# Setting the volume per atom of NbMo (Cmmm) through the choice of biaxial strain in the (100) plane

At which biaxial strain in the (100) plane does the volume per atom of NbMo (Cmmm) come to 16.7 Å³, within 0.1 Å³? This is determined with r2SCAN in VASP. Computations were restricted to -1.5, 0, +1.5 and +3 %.

The first run, at +3 %, gives 17.3 Å³. The value so far is too high. Since stretching a crystal usually gives it more volume, the next setting is +1.5 %, which gives 17.0 Å³. A linear estimate from the last two runs puts the target at about 0.0 %. The nearest setting available is 0 %, which gives 16.7 Å³. The result matches the target of 16.7 Å³ within tolerance, and no further runs are needed.

For reference, the complete sequence of runs is tabulated below.

| strain (%) | volume per atom (Å³) |
|---|---|
| 3 | 17.3 |
| 1.5 | 17.0 |
| 0 | 16.7 |